At which strain along [100] under uniaxial stress does the transverse strain of Mn4Zn3Au (P4/mmm) reach -0.50 %, within 0.05 %? Calculations with MACE-MPA-0 in MACE 0.3.16 answer this. Only the settings -1, -0.5, +0.5 and +1 % are available for calculation.

Starting at +0.5 %, we get -0.25 %. The value so far is too high. Since a crystal that is stretched in one direction usually shrinks across it, the next run moves to +1 %, which gives -0.51 %. This one is within the tolerance, and the search finishes.